Using PET-OMat-S in UPET 0.3.1, we determine at which biaxial strain in its plane the mean nearest-neighbour distance of Zr2TaNbSe4S4 (single layer) comes to 2.5497 Å, within 0.0006 Å. Keep in mind that runs exist only for -0.75, 0, +0.75 and +1.5 %, so the answer must be one of these settings.

The search starts at -0.75 %, and the value there is 2.5385 Å.

Because stretching a crystal usually moves its atoms apart, a result that is too low tells us which side to search on. The next run uses 0 % and gives 2.5424 Å.

Drawing a straight line through the last two points gives about +1.40 % for the target. The nearest setting we can use is +1.5 %. It gives 2.5498 Å.

This is within the tolerance, so the search ends here.